**Searching crystals of space group R3c for a target band gap**

Among 15 crystals of space group R3c, we search for a band gap of 5.84 eV, with a tolerance of 0.20 eV. The band gap is calculated for one candidate after another, with LDA in Quantum ESPRESSO.

We already have the mean nearest-neighbour distance for each candidate from earlier calculations. Here they are.

| candidate | mean nearest-neighbour distance (Å) |
|---|---|
| ScGaO3 | 1.9428 |
| MgTiO3 | 1.8785 |
| TiRuO3 | 1.9525 |
| NaTaO3 | 2.0235 |
| LiTaO3 | 1.9297 |
| GaInO3 | 1.9606 |
| AlGaO3 | 1.8699 |
| LiNbO3 | 1.9071 |
| MgHfO3 | 2.0186 |
| NaBiO3 | 2.1162 |
| MgSiO3 | 1.7960 |
| GaBiO3 | 1.9972 |
| TiIrO3 | 1.9669 |
| NaNbO3 | 1.9849 |
| ScAlO3 | 1.8967 |

For crystals of space group R3c, earlier results show that the mean nearest-neighbour distance and the band gap mostly move in opposite ways. So a larger mean nearest-neighbour distance points to a smaller band gap. I chose candidates with this in mind.

We start with ScAlO3. The result is 4.76 eV. This is too low. So we pick a crystal with a smaller mean nearest-neighbour distance: MgTiO3, with 1.8785 Å. It gives 3.46 eV. With MgTiO3, we got further from the target. This does not fit the rule of thumb. The mean nearest-neighbour distance is only part of the story. The search continues. Since the result is too low, we look for a smaller mean nearest-neighbour distance. MgSiO3 has 1.7960 Å. Its result is 5.87 eV. This is within the tolerance. So this crystal is the one, found after three runs.